Among 13 crystals of space group Pmm2, we look for one with a density of 7.76 g/cm³, within 0.40 g/cm³, calculating the density with PBE in the unnamed code for one candidate at a time. We start from the mean atomic mass, known in advance for all candidates:

| candidate | mean atomic mass (u) |
|---|---|
| CoPtIrRuSi8 | 64.33 |
| FeCo3 | 58.16 |
| BaPd2BiSb | 136.18 |
| ZnCd3S4 | 66.36 |
| Y2Sc3In3N8 | 48.07 |
| NiCuAuPt | 128.57 |
| ZrTi2VSi4 | 43.78 |
| LaYNi2C4 | 49.16 |
| Zn3Ga2Ag3 | 82.40 |
| Zn3Ag3Ge2 | 83.13 |
| ZrWMo2Si4 | 72.41 |
| Zr3HfSi4 | 70.56 |
| HfTa3W2N6 | 97.76 |

For crystals of space group Pmm2, earlier results indicate that the density is mostly higher where the mean atomic mass is higher. We rely on this when choosing candidates.

The search starts with NiCuAuPt, which gives 15.04 g/cm³. To bring the result down, we pick a crystal with a lower mean atomic mass, namely CoPtIrRuSi8 (64.33 u), and obtain 7.15 g/cm³. The last two results, joined by a straight line, suggest a mean atomic mass of about 69.30 u. Among the remaining crystals, Zr3HfSi4 with 70.56 u is closest. Its result is 6.44 g/cm³. The result for Zr3HfSi4 moved away from the target, against the rule of thumb, so the mean atomic mass is not all that matters here. We continue the search. To bring the result up, we pick a crystal with a higher mean atomic mass, namely Zn3Ga2Ag3 (82.40 u), and obtain 8.17 g/cm³. The result exceeds the target, which points to a lower mean atomic mass. We therefore take ZrWMo2Si4 (72.41 u) and obtain 7.65 g/cm³. That result lies within the tolerance, which makes this crystal the one sought. The search took five runs in total.